Goal: among 9 crystals of space group Cmcm, one with a maximum zone-centre phonon frequency without LO shift of 741.0 cm⁻¹, within 20.0 cm⁻¹. I run PET-OMAD-S in UPET 0.3.1 on the candidates one after the other. The bulk modulus for every candidate is known from previous runs. Here they are:

```
candidate  bulk modulus (GPa)
HfSi2                  132.56
HfSi                   142.47
SrPd                    41.69
Zr2HfN3                252.55
ZrSi                   133.29
InI                     18.67
Ag2SiO3                 71.20
TiSi                   143.60
AlMoB                  200.16
```

I go by a trend among crystals of space group Cmcm: a higher bulk modulus usually comes with a higher maximum zone-centre phonon frequency without LO shift.

For TiSi, the first candidate, the result is 456.1 cm⁻¹. Below target. Next candidate: AlMoB, bulk modulus 200.16 GPa, which is higher. It gives 753.4 cm⁻¹. This is within tolerance, so the search ends here after two runs.